This search looks for the pressure that gives Ga4As3N (Cmmm) a density of states near the Fermi level of 0.46 states/eV per atom, within 0.01 states/eV per atom. All runs use PBE in Quantum ESPRESSO 7.5. Calculations can be done for 0, 4, 8 and 12 GPa and for no other settings.

Starting point: 12 GPa. Result: 0.34 states/eV per atom. Run one was at an extreme setting. The value was below the target. Only one direction is left to search. 8 GPa was tried next. Result: 0.36 states/eV per atom.

Not far enough yet. Going on to 4 GPa gives 0.39 states/eV per atom. The last step went the right way but not far enough. The next run is at 0 GPa. It gives 0.45 states/eV per atom. This is close enough. The search is complete after four runs.

The runs described so far are collected in the table below, first to last.

| pressure (GPa) | DOS within 0.2 eV of the Fermi level (states/eV per atom) |
|---|---|
| 12 | 0.34 |
| 8 | 0.36 |
| 4 | 0.39 |
| 0 | 0.45 |